At what pressure does the density of Al7Cu (C2/m) reach 3.62 g/cm³, to within 0.01 g/cm³? We answer this with calculations using EAM in LAMMPS. Calculations are possible at 0, 1.5, 3 and 6 GPa, but not at any setting in between.

We start at 0 GPa, which gives 3.53 g/cm³. Our value is too low. It is known that pressure raises the density, so the search continues with 3 GPa. This gives 3.62 g/cm³. As this falls within the tolerance, we stop the search, having made two runs in total.